### Search for a target band gap among crystals of four elements

Which of 14 crystals of four elements has a band gap of 1.917 eV, within 0.080 eV? To answer this, the band gap is calculated for one candidate at a time with PBEsol in VASP. Each candidate's mean atomic mass, known beforehand, is given in the following table.

| candidate | structure | mean atomic mass (u) |
|---|---|---|
| Al3GaIn4P8 | P3m1 | 53.6 |
| Al3CuAs2Te2 | P-4m2 | 68.7 |
| NaLaTa2O7 | P4/mmm | 57.8 |
| TaMn2AlO6 | Fm-3m | 41.4 |
| CaTi3Pb2O9 | P4mm | 49.5 |
| Ta2WMo2C5 | P3m1 | 79.8 |
| Ta2NbW3C5 | P1 | 96.9 |
| MnCoCS | Pmn2_1 | 39.5 |
| Sc3Al3B2N8 | Pm | 21.8 |
| TiTaNb2Re4 | P2/m | 144.9 |
| Fe2Ni2AsP | R-3m | 55.8 |
| HfInFeCo | F-43m | 102.0 |
| CaLi3GaTe4 | P-43m | 71.2 |
| AlBSbP | R3m | 47.6 |

Earlier results for crystals of four elements show that those with a higher mean atomic mass mostly have a smaller band gap, and this guides the choice.

As a starting point, CaTi3Pb2O9 is calculated, giving a band gap of 1.781 eV. Since the result falls short of the target, the next candidate is TaMn2AlO6, with a lower mean atomic mass of 41.4 u. Its result is 1.067 eV. Contrary to the rule of thumb, TaMn2AlO6 gives a value further from the target, which shows that the mean atomic mass is not the only factor. Further candidates are calculated. Because the last result is too low, Sc3Al3B2N8 is chosen next for its lower mean atomic mass, 21.8 u. It yields 1.925 eV. In total three runs were needed to find the crystal that was looked for.